Drude plasma energy of TaNi2 (I4/mmm) as a function of pressure

Using PBE in VASP, runs at several settings of the pressure are made until the Drude plasma energy of TaNi2 (I4/mmm) lies within 0.006 eV of 4.128 eV. The available settings are limited to 0, 3, 6 and 9 GPa.

At 6 GPa, the first run yields 4.202 eV. This exceeds the target. A second run at 0 GPa is needed to find the direction, and it gives 4.127 eV.

The result lies within the tolerance, so the search stops here. By interpolation, the setting for exactly 4.128 eV is about 0.08 GPa.